This section records a search among 10 films with (100) faces for one with a band gap of 1.093 eV, within 0.100 eV. Each candidate was calculated in turn with PBE in VASP 6.6.1. For each candidate, the mean nearest-neighbour distance is already known from earlier calculations. I collect these values in the following table.

| candidate | crystal structure | film | mean nearest-neighbour distance (Å) |
|---|---|---|---|
| CsClO3(100) | Pmn2_1 | 9.8 Å | 1.84 |
| Zn2CdS3(100) | Cmc2_1 | 5.9 Å | 2.33 |
| MgPbO2(100) | P4/nmm | 9.6 Å | 2.10 |
| NiPdRuSi6(100) | I4mm | 3.9 Å | 2.36 |
| Zn4HgTeSe4(100) | Imm2 | 8.4 Å | 2.48 |
| CaAg(100) | Cmcm | 6.1 Å | 3.01 |
| WSi2(100) | I4/mmm | 9.7 Å | 2.57 |
| Ga5AsP4(100) | Imm2 | 3.9 Å | 2.32 |
| VNi4Mo(100) | C2/m | 4.2 Å | 2.45 |
| AgAu3Pd2(100) | – | 14 Å, Pd at the surface | 2.85 |

I relied on a trend seen in earlier results for films with (100) faces: where the mean nearest-neighbour distance is larger, the band gap mostly falls.

My first calculation was for CaAg(100). The result is 0.000 eV.

The result lies below the target, so the next candidate was AgAu3Pd2(100), with a smaller mean nearest-neighbour distance of 2.85 Å. Its result is 0.000 eV.

That is too low, so I turned next to a crystal with a smaller mean nearest-neighbour distance: WSi2(100), whose mean nearest-neighbour distance is 2.57 Å. It gives 0.000 eV.

Since the result is too low, the next candidate has a smaller mean nearest-neighbour distance. I chose Zn2CdS3(100) (2.33 Å), which gives 2.579 eV.

A straight line through the last two results puts the target at a mean nearest-neighbour distance of about 2.47 Å. Of the remaining candidates, Zn4HgTeSe4(100) comes nearest, at 2.48 Å. It gives 1.131 eV.

After five runs, Zn4HgTeSe4(100) meets the target with 1.131 eV.